The target is an in-plane stress of 1.1 GPa for W2MoSe3S3 (Cm), with a tolerance of 0.2 GPa, and the setting to be varied is the biaxial strain in the (001) plane. The calculations are done with PBE+D3(BJ) in GPAW 26.7.0. Runs can be carried out only at -1.6, -0.8, +0.8 and +1.6 %, so the answer has to be found among these settings.

At −0.8 %, the first run gives a value of −1.3 GPa. More stretching needs more tensile stress, as is known from physics. With the current value too low, this fixes the side on which the next setting lies, and +1.6 % was therefore run. Its result was 2.1 GPa. The last two runs define a straight line that crosses the target at about +0.89 %. Of the available settings, +0.8 % is closest, and it yields 1.1 GPa. This is close enough to the target to end the search, which took three runs in total.